### Finding the biaxial strain in the (001) plane at which Ba4AlSn3 (Pmm2) reaches a set density

Problem: at which biaxial strain in the (001) plane does the density of Ba4AlSn3 (Pmm2) reach 4.543 g/cm³, within 0.010 g/cm³? Calculations with RPBE in SIESTA answer this. Runs can be done only at 0, +1.2, +2.4 and +3.6 %.

The first run, at 0 %, gives 4.695 g/cm³.

So far the result is too high, and stretching a crystal usually lowers its density. This points to +2.4 % as the next setting. It gives 4.547 g/cm³. That result is close enough to the target of 4.543 g/cm³, and the search stops after two runs.